Which strain along [001] under uniaxial stress gives Zn7HgTe7Se (Pm) a minimum direct gap of 0.536 eV? A result within 0.010 eV counts as a hit. Runs are made with PBE in VASP. Only a fixed set of settings is available. These are -2, -1, 0, +1 and +2 %.

We begin with 0 %. This gives 0.442 eV. This value is too low. One run does not show which way to go. So we make a second run at +2 %. It gives 0.336 eV. The last two runs give a linear estimate of about -1.8 %. The nearest available setting is -2 %. There we get 0.534 eV. The tolerance is met. The search took three runs in total.

All runs just described are gathered in the table below. Read it from top to bottom to follow the order of the work.

```
strain (%)  minimum direct gap (eV)
0                             0.442
2                             0.336
-2                            0.534
```